At which pressure does the mean nearest-neighbour distance of Cu6PtIr3 (P-6m2) reach 2.5157 Å within 0.0020 Å? Determined by calculations with LDA in SIESTA. Of all settings, only 0, 2, 4, 6 and 8 GPa can be used for runs.

The first run, at 0 GPa, gives 2.5324 Å.

4 GPa comes next, because the value is too high and pressure usually brings the atoms closer together. It yields 2.5159 Å.

The search is complete after two runs, as this result lies within tolerance.